This run series determines the biaxial strain in the (001) plane at which the volume per atom of Hf4CN (I-4m2) reaches 15.92 Å³, within 0.03 Å³. Each run is a PET-OMat-S calculation in UPET 0.3.1. Runs are possible only at the following settings: -2.25, -1.5, -0.75 and 0 %.

Run one uses 0 %. It yields 16.24 Å³.

The value so far is too high. Since stretching a crystal usually gives it more volume, the next setting is taken from the side this points to. That setting is -1.5 %. It gives 15.90 Å³.

The result is close enough to the target. The search finishes after two runs.

The exact target of 15.92 Å³ corresponds to about -1.412 %, interpolated from the runs.